Mean nearest-neighbour distance of Ag3Bi2SbS6 (P-3m1) as a function of pressure

The pressure required for Ag3Bi2SbS6 (P-3m1) to have a mean nearest-neighbour distance of 2.7654 Å, within a tolerance of 0.0040 Å, is found through a series of PBE calculations in GPAW. Calculations are available only at the settings 0, 1.5, 3 and 6 GPa.

The opening run is made at 0 GPa and gives 2.7979 Å. The value obtained so far is too high. Since pressure usually brings the atoms closer together, the next run uses 3 GPa, which gives 2.7522 Å. Following a straight line through the two latest results leads to about 2.1 GPa. The nearest setting, 1.5 GPa, produces 2.7736 Å. No setting in the available range achieves the target of 2.7654 Å within the tolerance. The results for 1.5 GPa and 3 GPa, which are neighbours, lie on either side of it. The nearer of the two is 1.5 GPa, at 2.7736 Å, and a straight line through both results crosses the target at approximately 2.1 GPa.